To find the biaxial strain in the (001) plane at which CoSi (P2_13) has a density of 6.90 g/cm³ (within 0.01 g/cm³), I ran a series of PET-OMAD-S calculations with UPET 0.3.1. The calculations can only be done at -0.5, 0, +0.5 and +1 %, not at values in between.

The search begins at +1 %, which gives 6.77 g/cm³. Because stretching a crystal usually lowers its density, a result that is too low points toward 0 %. Running that setting gives 6.86 g/cm³. A straight line through the last two runs reaches the target at about −0.44 %. The nearest available setting is −0.5 %, which gives 6.90 g/cm³. The result is within the tolerance, which ends the search after three runs.